The aim is to find the pressure at which CoRuSi4 (P4/mmm) has a mean nearest-neighbour distance of 2.281 Å, to within 0.003 Å. Calculations use LDA in VASP 6.6.1. The available settings are 0, 4, 8 and 16 GPa. No other settings can be run.

The first run, at 0 GPa, gives 2.307 Å. The last result is too high, and pressure usually brings the atoms closer together. The next setting is 8 GPa. It yields 2.279 Å. The target is met within the tolerance, and the search is complete. The exact target of 2.281 Å lies at about 7.43 GPa, by interpolation between runs.